Screening crystals of space group P-6m2 for a given maximum zone-centre phonon frequency without LO shift

The task is to find, among 12 crystals of space group P-6m2, one with a maximum zone-centre phonon frequency without LO shift within 40.00 cm⁻¹ of 647.83 cm⁻¹. Each candidate requires a separate vdW-DF-C09 calculation in SIESTA 5.4.2.

Known volume per atom of the candidates (earlier calculations):

| candidate | volume per atom (Å³) |
|---|---|
| LaScO3 | 18.46 |
| ReSnS4 | 19.37 |
| In2SeS | 27.77 |
| GeSiC2 | 14.73 |
| AlBAsN | 15.11 |
| B2SbN | 14.81 |
| TaNbN2 | 10.73 |
| Al2CuAg | 15.00 |
| YZrHf2 | 23.52 |
| BN | 8.43 |
| AlBPN | 14.11 |
| B2AsN | 12.91 |

Earlier results for crystals of space group P-6m2 show that those with a larger volume per atom mostly have a lower maximum zone-centre phonon frequency without LO shift. This guides the choice of the next candidate.

The first run, on B2SbN, yields 1043.29 cm⁻¹. Since the value lies above the target, ReSnS4 is chosen for its larger volume per atom of 19.37 Å³. It yields 393.93 cm⁻¹. From a straight line through the two latest results, the volume per atom sought is about 17.59 Å³, so LaScO3, whose volume per atom of 18.46 Å³ is nearest among those remaining, is calculated next. It gives 646.99 cm⁻¹. This crystal is the one sought, and the search ends after three runs.